**The volume per atom of Ta (bcc) as a function of pressure**

For Ta (bcc), which pressure brings the volume per atom to 17.4 Å³, give or take 0.1 Å³? We find out by running PBE in Quantum ESPRESSO. In this set of calculations, runs are possible at 0, 5, 10 and 20 GPa and nowhere in between.

Our first calculation is at 0 GPa, and it gives 18.2 Å³. So far the result is too high. We know that pressure lowers the volume per atom. That points us to 10 GPa, and this run gives 17.4 Å³. That is within the tolerance, so the search ends here after two runs.